We look for the pressure that brings the elastic constant C13 of InCuO2 (R-3m) to 117.6 GPa, to within 1.0 GPa, calculating with PBEsol in Quantum ESPRESSO. Only the settings 0, 1.5, 3 and 6 GPa were available for the calculations.

At 0 GPa, the first calculation gives 109.6 GPa. Our first run used the outermost setting there is, and the value it gave is too low. That leaves just one side to explore, so we move on to 1.5 GPa, which yields 116.9 GPa. That is close enough to the target of 117.6 GPa, and the search stops after two runs.